I used PET-OMAD-S in UPET to find which of 9 crystals of space group Cm that contain phosphorus reaches a shear modulus of 92.14 GPa. The tolerance was 2.00 GPa, and each run covered one candidate. Earlier calculations give the volume per atom of each candidate. Here they are:

```
candidate,volume per atom (Å³)
B6AsP5,11.867
Al3Ga2Sb2As2P,24.525
Al6As5P,22.455
GaInB6P4N4,11.595
InB4P5,13.586
Al2In3SbP4,24.893
B4Sb2AsP,14.957
AlIn2AsP2,24.473
In5Bi2AsP2,30.335
```

Earlier results for crystals of space group Cm that contain phosphorus show that those with a larger volume per atom mostly have a lower shear modulus. I used that to choose among the candidates.

1. I started with In5Bi2AsP2, which gives 19.86 GPa.
2. The result is below the target. I moved to a crystal with a smaller volume per atom, B4Sb2AsP with 14.957 Å³. It comes out at 90.74 GPa.

This is the one. The search among the crystals stops here.